Choosing among crystals of space group Fm-3m that contain platinum to match a set mean nearest-neighbour distance

This page records a search among 11 crystals of space group Fm-3m that contain platinum for a mean nearest-neighbour distance of 2.7787 Å, with a tolerance of 0.0300 Å. Each candidate is calculated in turn with PET-MAD-S 1.6 in UPET 0.3.1. The following table lists the candidates together with their mean atomic mass, known beforehand.

| candidate | mean atomic mass (u) |
|---|---|
| Rb2PtBr6 | 93.9 |
| Rb2PtI6 | 125.3 |
| K2PtI6 | 115.0 |
| K2PtH6 | 31.0 |
| K2PtCl6 | 54.0 |
| Rb2PtCl6 | 64.3 |
| Rb2PtF6 | 53.3 |
| Cs2PtCl6 | 74.8 |
| AlPt7 | 174.1 |
| Cs2PtF6 | 63.9 |
| Li3Pt | 54.0 |

Previous results for crystals of space group Fm-3m that contain platinum point to a trend: a higher mean atomic mass mostly comes with a larger mean nearest-neighbour distance. The search follows this trend.

For Cs2PtF6, the first candidate, the calculated mean nearest-neighbour distance is 2.2288 Å. This is below the target, so we move to a crystal with a higher mean atomic mass, namely K2PtI6 (115.0 u), which gives 2.9766 Å. The linear estimate from the last two results is a mean atomic mass of about 101.5 u. The closest remaining candidate is Rb2PtBr6, at 93.9 u, which gives 2.7637 Å. This is within tolerance. The answer is Rb2PtBr6, with a value of 2.7637 Å, found after three runs.